Searching among crystals that contain palladium for a given density of states near the Fermi level

The search looks among 11 crystals that contain palladium for one with a density of states near the Fermi level of 0.278 states/eV per atom, to within 0.020 states/eV per atom. Candidates are calculated one after the other with PBEsol in VASP 6.6.1.

Earlier calculations give the volume per atom of each candidate, as listed below.

```
candidate,structure,volume per atom (Å³)
AgPd,Pmmn,15.5
FeCoPdPt,Pmmm,13.0
CuAgPdBi,F-43m,17.5
Co2Pd,I4/mmm,11.9
Ni3Pd3Sn2,Pmm2,14.2
TlPd5Se,P4/mmm,16.4
FePd,WC type,13.2
Al3Pd5,Cmmm,14.1
CrNiPd2O4,P2/m,10.7
PdPtSiGe,P2_1/m,15.4
Co2Pd,P4/mmm,15.3
```

Among crystals that contain palladium, a larger volume per atom has mostly gone with a lower density of states near the Fermi level in earlier results, and the search uses this as a guide.

The calculation for FePd, the first candidate, gives 0.887 states/eV per atom. To bring the value down, a crystal with a larger volume per atom is chosen: TlPd5Se, at 16.4 Å³. It gives 0.460 states/eV per atom. The result is above the target. The next candidate, CuAgPdBi, has a larger volume per atom of 17.5 Å³ and gives 0.271 states/eV per atom. This is the crystal the search was looking for, found after three runs.